### In2S3 (R-3c): adjusting the strain along [0001] under uniaxial stress to match a given minimum direct gap

Let us find the strain along [0001] under uniaxial stress at which In2S3 (R-3c) reaches a minimum direct gap of 1.632 eV, to within 0.006 eV. We try settings one at a time, calculating each with VASP 6.6.1 at the HSE06 level. The available settings are limited to -0.75, 0, +0.75 and +1.5 %.

We start at +0.75 %. The result is 1.677 eV. That is too high. From one run we cannot tell which way to go, so we try -0.75 % next. It gives 1.749 eV. A straight line through the last two runs reaches the target at about +1.69 %. The nearest available setting is +1.5 %, and it gives 1.633 eV. This meets the target of 1.632 eV within the tolerance, which took three runs in all.